## Choosing the isotropic strain to tune the volume per atom of SnSe2 (CdI2 type)

Question: which isotropic strain gives SnSe2 (CdI2 type) a volume per atom of 29.64 Å³, to within 0.10 Å³? Runs with the unnamed code at the PBE+D3(BJ) level settle it. The possible settings are -5.42, -1.14, 0, +5.02 and +5.32 %, and no others.

The run at 0 % comes first and gives 25.57 Å³. With the value too low and given that a stretched lattice has more volume per atom, the search continues at +5.02 %: 29.62 Å³. The result is within tolerance, which ends the search after two runs.